The task is to find the strain along [0001] under uniaxial stress that brings the density of RbBe2BO3F2 (R32) to 2.95 g/cm³, within 0.01 g/cm³. Each run is a calculation with PET-OMAD-S in UPET 0.3.1. The calculations are limited to the settings -3, -2, -1 and 0 %.

The first run is at 0 %. It gives 2.92 g/cm³.

Physics helps here: stretching a crystal usually lowers its density. The current value is too low. So we move to -1 %. Its result is 2.95 g/cm³.

That completes the search. The answer is -1 %, with a value of 2.95 g/cm³, after two runs.